# Which of the crystals of space group R32 that contain oxygen has the band gap we are after?

In this example we search 9 crystals of space group R32 that contain oxygen for one with a band gap of 6.41 eV, within 0.10 eV. Each candidate's band gap is calculated in turn with HSE06 in the unnamed code. A separate method, PBEsol, was used to relax the crystal structures before these calculations were run. Before we start, here is the mean atomic mass of each candidate, which is known in advance.

| candidate | mean atomic mass (u) |
|---|---|
| SrSc2SnO6 | 39 |
| SrSc2HfO6 | 45 |
| BaAl2B2O7 | 27 |
| SrSc2ZrO6 | 36 |
| BaSc2B2O7 | 30 |
| LaIn2BiO6 | 67 |
| YInO3 | 50 |
| LiTa2AgO6 | 57 |
| GaInO3 | 47 |

Among crystals of space group R32 that contain oxygen, a higher mean atomic mass has mostly gone with a smaller band gap in earlier results, and this helps us decide what to try next.

1. First, BaSc2B2O7: the calculation gives 5.79 eV.
2. Too low. Following the rule of thumb, we move to a lower mean atomic mass and try BaAl2B2O7 (27 u), which gives 6.40 eV.

We have found it: BaAl2B2O7 gives 6.40 eV after two runs.